# Biaxial strain in its plane and the film height of Ge2Sn2P2IBr (single layer)

We seek the biaxial strain in its plane that brings the film height of Ge2Sn2P2IBr (single layer) to 9.275 Å, within 0.010 Å, using PBEsol calculations in GPAW 26.7.0. The admissible settings are -1.5, -0.75, 0, +0.75 and +1.5 %, and no others.

First run, at 0 %: 9.130 Å. Since the value is too low and one run cannot show the direction, the next run is at +1.5 %. It gives 9.002 Å. A straight line through the last two runs reaches the target at about −1.70 %. The nearest available setting is −1.5 %, which gives 9.277 Å. This is close enough to the target, and the search ends here after three runs.